Screening of crystals that contain lithium for a chosen density

I searched 11 crystals that contain lithium for a density of 4.785 g/cm³ within 0.200 g/cm³. The density of each candidate was computed individually with MACE-MPA-0 in MACE 0.3.16. The mean atomic mass of each candidate is already known and is listed below.

```
candidate	mean atomic mass (u)
LiSiPb (P6_3/mmc)	80.7
NaLiAl2O4 (C222_1)	18.5
LiSnNO (Pca2_1)	38.9
LiCo4Bi2P (P4/mmm)	86.5
LiAg2Sn (P4/mmm)	85.3
LiAg3Rh2O6 (C2/m)	52.7
CaLiNbPbO6 (F-43m)	44.3
LiPtF6 (R-3)	39.5
CsLiH4SO5 (Cm)	21.3
LiMgP (Pnma)	20.7
LiHgSn (P6_3/mmc)	108.7
```

Among crystals that contain lithium, a higher mean atomic mass has mostly gone with a higher density in earlier results. This guided the choice of candidates.

A first calculation for LiMgP gave 2.141 g/cm³.

As the result was below the target, the next candidate needed a higher mean atomic mass. LiAg3Rh2O6, with 52.7 u, gave 6.796 g/cm³.

From the last two results, a linear estimate pointed to a mean atomic mass of about 38.9 u. Among the remaining candidates, LiSnNO was closest, with 38.9 u, and its result was 4.787 g/cm³.

That places the crystal within the tolerance, and the search among the candidates ended there.